## Target electron affinity for ZrPtS4 (single layer): search over strain along the line at right angles to a shortest lattice vector under uniaxial stress

This search targets an electron affinity of 5.137 eV, within 0.004 eV, for ZrPtS4 (single layer), varying the strain along the line at right angles to a shortest lattice vector under uniaxial stress. All runs use PBEsol in VASP 6.6.1. Calculations are available only at the following settings: -2, -1, 0, +1 and +2 %.

Starting at −1 %, the calculation returns 5.157 eV. This is above the target, and a single run does not show which way to go, so a second run is made at +1 %. It gives 5.198 eV. A straight line through the last two runs reaches the target at about −2.0 %. The nearest available setting is −2 %, which gives 5.138 eV. The result agrees with the target of 5.137 eV within the tolerance, so no further runs were made.